Finding the biaxial strain in the (001) plane that gives PbTe (rock salt) the wanted minimum direct gap

Let's find which biaxial strain in the (001) plane brings the minimum direct gap of PbTe (rock salt) to 0.53 eV, within 0.01 eV. The calculations use PBEsol in Quantum ESPRESSO. The set of possible runs is limited to -3, -1.5, 0, +1.5 and +3 %.

At 0 %, the first calculation comes out at 0.61 eV.

That's over the target, and a single run doesn't show the direction. So we try +1.5 %, and that gives 0.66 eV.

A linear estimate from the last two points puts the target near -2.4 %. So we go to -3 %, the closest available setting, and get 0.40 eV.

The runs at -3 % and 0 % lie on either side of the target. A setting in between, -1.5 %, gives 0.53 eV.

This is close enough to the target of 0.53 eV, and we can stop.